Target: a density of 3.85 g/cm³ for Sr2ZnS3 (Pnma), to within 0.03 g/cm³. Variable: share of Sr replaced by Ba. Calculations: PBE, CP2K. Calculations are available only at 0, 12.5, 62.5, 87.5 and 100 %.

Run 1: 62.5 %, result 4.16 g/cm³. Above target, direction unknown. A second run at 100 % gives 4.33 g/cm³. The last step moved the value away from the target. The next run is therefore on the other side, at 12.5 %, and gives 3.90 g/cm³. A straight line through the last two runs reaches the target at about 2 %. The nearest available setting is 0 %, which gives 3.83 g/cm³. The deviation from the target 3.85 g/cm³ is within the tolerance, so the search stops here.

All runs described above are listed below in the order in which they were carried out.

```json
[
  {"share replaced (%)": 62.5, "density (g/cm³)": 4.16},
  {"share replaced (%)": 100, "density (g/cm³)": 4.33},
  {"share replaced (%)": 12.5, "density (g/cm³)": 3.90},
  {"share replaced (%)": 0, "density (g/cm³)": 3.83}
]
```